Matching a set value of formation energy in a screen of crystals that contain hafnium

Among 9 crystals that contain hafnium, one with a formation energy of −1.45 eV/atom, within 0.09 eV/atom, was sought. The formation energy was calculated for one candidate at a time with Quantum ESPRESSO 7.5 at the PBEsol level.

The table below gives the previously known mean atomic mass of each candidate.

```
candidate          mean atomic mass (u)
HfTiO4 (P2/c)                      48.4
HfAlCoCu (Pmm2)                    82.0
HfTa2Nb2N5 (R-3m)                  79.6
Zr2Hf2AsC3 (R-3m)                  81.3
Zr2Hf3N5 (C2/m)                    78.8
MgHfTiO5 (C2/m)                    41.3
Zr2Hf2CN2 (P2)                     82.8
HfTiSi2 (Pmn2_1)                   70.6
HfVN2 (Imm2)                       64.4
```

For crystals that contain hafnium, it was found earlier that the formation energy is mostly higher where the mean atomic mass is higher. This trend is used in selecting candidates.

A first calculation for Zr2Hf2AsC3 gave −0.99 eV/atom.

The value exceeds the target. Accordingly, HfTiSi2, whose mean atomic mass is lower at 70.6 u, was calculated next and yielded −0.87 eV/atom.

Against expectation, the value for HfTiSi2 lies further from the target. Evidently the mean atomic mass does not determine the outcome alone. The search was continued. A result above the target was obtained, so HfVN2 was selected, having a lower mean atomic mass of 64.4 u. The calculation gave −1.37 eV/atom.

The target of −1.45 eV/atom is thus met within the tolerance, and the search is concluded after three runs.